Which of 11 crystals of space group Cmcm has a net spin moment per atom of 1.025 μB, within 0.050 μB? The net spin moment per atom is calculated with PBE+U in VASP 6.6.1, one candidate at a time.

Previously calculated volume per atom per candidate:

| candidate | volume per atom (Å³) |
|---|---|
| La3MnNiO8 | 15.1 |
| MgVFeO4 | 11.9 |
| GaCoO3 | 10.5 |
| GdAl8Cd2Ir2 | 17.2 |
| GdCd4Pd | 23.2 |
| Gd3Mn2Ge3 | 21.1 |
| EuRh6Pb6 | 20.6 |
| EuGa2Ge4 | 22.9 |
| KZrFeF7 | 15.1 |
| Ca3MnOs2O9 | 12.6 |
| MnCrAgO4 | 12.9 |

For crystals of space group Cmcm, a larger volume per atom has mostly gone with a larger net spin moment per atom in earlier results. This guides the choice here.

Run 1: MgVFeO4, with a net spin moment per atom of 0.000 μB. Result below target. Next candidate EuRh6Pb6, whose volume per atom of 20.6 Å³ is larger. It gives 0.543 μB. Since the last result is too low, tried GdCd4Pd (a larger volume per atom, 23.2 Å³) and got 1.231 μB. From a linear estimate the target should lie at a volume per atom of about 22.4 Å³. The nearest candidate still untried is EuGa2Ge4, at 22.9 Å³, which gives 1.003 μB. This meets the target. Crystal EuGa2Ge4, result 1.003 μB, total four runs.